Among 11 crystals that contain sulfur, we look for one whose density comes to 3.9 g/cm³, allowing 0.1 g/cm³. The density is obtained with LDA in CP2K, candidate by candidate. As a guide, the known mean atomic mass of each candidate is collected in the table that follows.

```
candidate          mean atomic mass (u)
ZrTiS4 (P-3m1)                     44.6
Mg6Te2SeS3 (Pmm2)                  48.0
Cs2CdS2O6 (R-3m)                   48.9
Ge4Se3S (P4/mmm)                   69.9
ZrSeS (R3m)                        67.4
GaInSeS (P3m1)                     73.9
BPS2O2 (C2)                        23.0
GaInS2 (Pmn2_1)                    62.2
MgMnS2 (R3m)                       35.8
ScSbTe2S (R3m)                     90.8
Mo2TeSeS2 (R3m)                    77.1
```

Previous results for crystals that contain sulfur indicate that a higher mean atomic mass mostly comes with a higher density. Candidates are chosen with this in mind. The first candidate is GaInSeS, whose density comes out at 5.1 g/cm³. Being too high, the value points to a lower mean atomic mass. Accordingly, GaInS2 (62.2 u) is calculated next, giving 5.0 g/cm³. Since the value exceeds the target, the search moves to ZrTiS4, whose mean atomic mass of 44.6 u is lower. Its result is 3.9 g/cm³. With this result inside the tolerance, the search among the crystals stops here.